### The formation energy of crystals of space group R3c that contain oxygen compared with a target value

Using HSE06 in the unnamed plane-wave code, we calculate the formation energy of 13 crystals of space group R3c that contain oxygen one by one until one reaches −2.640 eV/atom, within 0.060 eV/atom.

The following table gives the known mean atomic mass of every candidate.

| candidate | mean atomic mass (u) |
|---|---|
| MgTiO3 | 24.0 |
| CrBiO3 | 61.8 |
| InBiO3 | 74.4 |
| GdGaO3 | 55.0 |
| ZnGeO3 | 37.2 |
| ZnSnO3 | 46.4 |
| NaTaO3 | 50.4 |
| ScCrO3 | 29.0 |
| CdSnO3 | 55.8 |
| LiNbO3 | 29.6 |
| TiZnO3 | 32.2 |
| LiTaO3 | 47.2 |
| YInO3 | 50.3 |

Within crystals of space group R3c that contain oxygen, the formation energy has mostly been higher where the mean atomic mass is higher, according to earlier results. This rule, limited to crystals of space group R3c that contain oxygen, steers the choice of candidates. We begin with CdSnO3. Its formation energy comes out as −1.435 eV/atom. Since the result lies above the target, we turn to a crystal with a lower mean atomic mass. This is ScCrO3, at 29.0 u, and it gives −3.025 eV/atom. The last two points, on a straight line, reach the target at a mean atomic mass near 35.5 u. The nearest candidate still untried is ZnGeO3 (37.2 u), which gives −1.568 eV/atom. Joining the last two results by a straight line, the target falls at a mean atomic mass of roughly 31.2 u. Among those left, TiZnO3 with 32.2 u is nearest, and its result is −2.510 eV/atom. A linear estimate from the last two results places the target near a mean atomic mass of 31.5 u. The closest remaining candidate is LiNbO3, at 29.6 u. It gives −2.659 eV/atom. This is close enough to −2.640 eV/atom, so this crystal is the answer to the search.